## Finding the share of Y replaced by Ga at which Y2O3 (R-3c) reaches a given formation energy

Search for the share of Y replaced by Ga that brings the formation energy of Y2O3 (R-3c) to −1.758 eV/atom, within 0.090 eV/atom, using PBE calculations in the unnamed plane-wave code. Only 0, 25, 50, 75 and 100 % can be run, and nothing else is available.

Began at 50 % and got −2.644 eV/atom.

The value is too low, but a single run gives no direction. Tried 100 % next and got −1.794 eV/atom.

This is close enough to −1.758 eV/atom, so the search ends here, after two runs.